The pressure at which the mean nearest-neighbour distance of LiBC (P6_3/mmc) reaches 1.7984 Å, within 0.0020 Å, is sought by calculations with r2SCAN in VASP 6.6.1. Calculations are available for 0, 3, 6 and 12 GPa only.

A first run at 0 GPa gives 1.8410 Å. So far the value is too high. 3 GPa is tried next, since pressure usually brings the atoms closer together. It gives 1.8279 Å. From the last two runs, a straight line suggests about 9.8 GPa. The closest setting available is 12 GPa, which yields 1.7978 Å. This result lies within the tolerance, so no further runs are made.